## Screening crystals that contain nitrogen by effective electron mass

Which of 8 crystals that contain nitrogen reaches an effective electron mass of 1.019 mₑ, within 0.030 mₑ, is settled by calculation. With MS1 in VASP 6.6.1, the candidates are treated one at a time. Earlier calculations give the band gap of every candidate. These values are collected in the following table.

```
candidate        band gap (eV)
Mg3BN3 (P4/mmm)          0.624
MgTiN2 (I-42d)           2.603
BeGeN2 (I-42d)           3.746
LiN3 (R-3m)              4.077
KN3 (R-3m)               4.576
SiGe3N4O2 (P1)           3.833
TiZnN2 (I-42d)           1.955
MgGeN2 (I-42d)           3.071
```

The choice is guided by what earlier results show for crystals that contain nitrogen: a larger band gap usually comes with a larger effective electron mass. The search starts with BeGeN2. Its effective electron mass is 0.377 mₑ. This is too low, so the next candidate should have a larger band gap: KN3, with a band gap of 4.576 eV. It gives 1.030 mₑ. Its result lies within the tolerance of the target, so this is the crystal sought, found after two runs.